### The band gap across crystals of space group R-3c and the search for a target value

The target is a band gap of 2.78 eV, within 0.20 eV, among 11 crystals of space group R-3c. We evaluate the candidates singly with rev-vdW-DF2 in VASP 6.6.1. Previous calculations supply the mean nearest-neighbour distance for each candidate, listed here.

| candidate | mean nearest-neighbour distance (Å) |
|---|---|
| IrTe6I3 | 2.8186 |
| IrTe6Br3 | 2.7662 |
| B2Te3 | 2.1828 |
| CO2 | 1.1745 |
| B2Se3 | 1.9703 |
| B2SbN3 | 1.5938 |
| B2O3 | 1.3749 |
| ScB2N3 | 1.5574 |
| AlB2N3 | 1.5204 |
| B2S3 | 1.8242 |
| IrTe6Cl3 | 2.7251 |

Among crystals of space group R-3c, a larger mean nearest-neighbour distance mostly goes with a smaller band gap, according to earlier results. The search uses this to pick the next candidate. The first candidate is B2SbN3, and its band gap comes out as 0.00 eV. Too low. The next candidate, CO2, has a smaller mean nearest-neighbour distance (1.1745 Å) and yields 6.43 eV. A linear estimate from the last two results suggests a mean nearest-neighbour distance of about 1.4125 Å. Among those left, B2O3 is nearest, at 1.3749 Å. Its result is 4.58 eV. From a linear estimate, the target lies at a mean nearest-neighbour distance of about 1.5699 Å. Among the candidates left, ScB2N3 is closest with 1.5574 Å, giving 0.57 eV. A linear estimate from the last two results suggests a mean nearest-neighbour distance of about 1.4568 Å. Among those left, AlB2N3 is closest with 1.5204 Å. Its result is 2.88 eV. With this result the search finds its crystal and stops after five runs.